For 15 crystals that contain antimony, a maximum zone-centre phonon frequency without LO shift of 291 cm⁻¹ is sought, within 8 cm⁻¹. One candidate at a time is calculated, using PBE in VASP.

The mean nearest-neighbour distance of each candidate is known from earlier calculations. The values are listed below.

```
candidate,structure,mean nearest-neighbour distance (Å)
In2SbP,P3m1,2.6619
Ga4SbAs2P,Pm,2.4691
Ga4SbAsP2,Amm2,2.4490
ZnSnSb2,P-4m2,2.7226
Al2In2Sb3As,R3m,2.6760
AlSb2As3,P3m1,2.6034
Ga2SbAs,R3m,2.5429
Al3BiSb2,I-4m2,2.7185
Ba3Sb,Fm-3m,3.8017
AlInBiSb,R3m,2.7647
CaMg2Sb2,P-3m1,2.9507
K2AgSb,Cmcm,3.1649
AlGa4Sb5,R3m,2.6911
B4SbAs2P,P-42m,2.0638
In4SbAsP2,Pm,2.6305
```

Among crystals that contain antimony, a larger mean nearest-neighbour distance has mostly been found together with a lower maximum zone-centre phonon frequency without LO shift. The choice of candidates is guided by this.

For Ba3Sb, taken first, a maximum zone-centre phonon frequency without LO shift of 78 cm⁻¹ is found. Too low a value is found. Next comes K2AgSb, whose mean nearest-neighbour distance is smaller, at 3.1649 Å. The result is 182 cm⁻¹. By a linear estimate, a mean nearest-neighbour distance of about 2.4975 Å is needed. The closest remaining candidate is Ga4SbAs2P (2.4691 Å). The result is 320 cm⁻¹. The last two results are joined by a straight line. It meets the target near a mean nearest-neighbour distance of 2.6153 Å. So AlSb2As3 is taken, at 2.6034 Å, and gives 385 cm⁻¹. Against the rule of thumb, AlSb2As3 led away from the target. Clearly, the mean nearest-neighbour distance does not decide everything. Further candidates are tried. We need a lower value and therefore a larger mean nearest-neighbour distance. The next candidate, AlInBiSb (2.7647 Å), yields 291 cm⁻¹. The crystal sought has therefore been found.